The aim was to identify which of 11 crystals of two elements had a Debye temperature of 583 K within 20 K. Candidates were calculated one after the other with PBEsol in VASP. Values of the mean nearest-neighbour distance from earlier calculations were available for all candidates and are given below.

| candidate | mean nearest-neighbour distance (Å) |
|---|---|
| MgZn (P4/mmm) | 2.821 |
| Si9Sn (I-4) | 2.375 |
| V3Co (Pm-3n) | 2.363 |
| InPt3 (Cu3Au type) | 2.824 |
| RbO (Immm) | 2.148 |
| WB2 (P6_3/mmc) | 1.933 |
| MgPd (R-3m) | 2.699 |
| MoB (I4_1/amd) | 2.084 |
| Mg2Sb (I4/mmm) | 2.944 |
| GaRu (CsCl type) | 2.590 |
| Ni7Au (Fm-3m) | 2.518 |

Earlier results for crystals of two elements showed that those with a larger mean nearest-neighbour distance mostly had a lower Debye temperature. This trend guided the choice of candidates.

The calculation for MoB, the first candidate, yielded 761 K.

This result was too high, so a crystal with a larger mean nearest-neighbour distance was taken next: Si9Sn, with 2.375 Å, gave 523 K.

Drawing a straight line through the last two results gave an estimated mean nearest-neighbour distance of about 2.302 Å. The closest remaining candidate was V3Co, with 2.363 Å, which gave 583 K.

This value fell within the tolerance, so the crystal was accepted and the search was concluded.